This brief looks for the biaxial strain in the (100) plane at which HfPtSe4 (C2/m) has a mean nearest-neighbour distance of 2.5718 Å, to within 0.0009 Å. The calculations use r2SCAN+rVV10 and are run with VASP 6.6.1. For reference, the available settings are -2, -1, 0, +1 and +2 %, and no others.

We begin at 0 %, which gives 2.5675 Å. A value that is too low calls for a change of setting, and stretching a crystal usually moves its atoms apart. The next choice is +2 %, with a result of 2.5768 Å. The last two points define a straight line that meets the target at about +0.9 %. At +1 %, the closest available setting, the value is 2.5719 Å. The value is now close enough to 2.5718 Å, and the search ends after three runs.